### Pressure needed for a given volume per atom in TaRu2W (Pmmm)

The aim is to find the pressure at which TaRu2W (Pmmm) has a volume per atom of 14.161 Å³, within 0.040 Å³. Method: PBEsol in VASP. The search is limited to 0, 5, 10, 15 and 20 GPa, as runs at other settings are not possible.

At 0 GPa the result is 15.043 Å³. 5 GPa comes next, because pressure lowers the volume per atom and the value so far is too high. It gives 14.801 Å³.

By a straight line through the last two points, the target lies at about 18.2 GPa. 20 GPa is the nearest setting and gives 14.168 Å³. Close enough to the target. Search finished after three runs.